**The formation energy across crystals that contain scandium: looking for a given value**

Among 11 crystals that contain scandium, one with a formation energy of -1.42 eV/atom is wanted. Results within 0.08 eV/atom count as a match. The formation energy comes from PBE calculations in VASP, done for one candidate after another. For each candidate, the mean nearest-neighbour distance is already known from earlier work. The table shows these values.

| candidate | structure | mean nearest-neighbour distance (Å) |
|---|---|---|
| KScBr4 | Cmmm | 2.75 |
| ScAl3N4 | Pm | 1.92 |
| YSc2AlN4 | Cmmm | 2.22 |
| ScMn2SbO6 | R3 | 2.04 |
| Y6ScGaN8 | C2/m | 2.36 |
| SrCa3Sc2Ru2O12 | R3 | 2.06 |
| ScAgS2 | R3m | 2.52 |
| CaSc2Si2O8 | P-3c1 | 1.75 |
| NaLiSc2O4 | C2/m | 2.17 |
| ScFe6Sn6 | P6/mmm | 2.73 |
| CaSc2TiO6 | R3 | 2.03 |

Earlier results for crystals that contain scandium show a trend. Those with a larger mean nearest-neighbour distance mostly have a higher formation energy. We use this to guide the choice.

The first crystal to be calculated is SrCa3Sc2Ru2O12. It gives -2.48 eV/atom. This is too low. The next choice is Y6ScGaN8, which has a larger mean nearest-neighbour distance of 2.36 Å. Its result is -1.47 eV/atom. This crystal meets the target. No further candidates need to be checked.